This search addresses the biaxial strain in the (001) plane at which Ge (P4_32_12) attains a band gap of 0.662 eV (tolerance 0.006 eV), using VASP at the r2SCAN level. Runs could be performed at -0.5, 0, +0.5 and +1 % only.

An initial run at 0 % yields 0.706 eV. The result is too high. Since a single run does not indicate which direction to take, a further calculation at +1 % is made, yielding 0.607 eV. From a straight line through the two most recent results, the target is expected at about +0.44 %. At +0.5 %, the nearest available setting, 0.661 eV is obtained. With this value, the target of 0.662 eV is reached within the tolerance after three runs, and the search was stopped.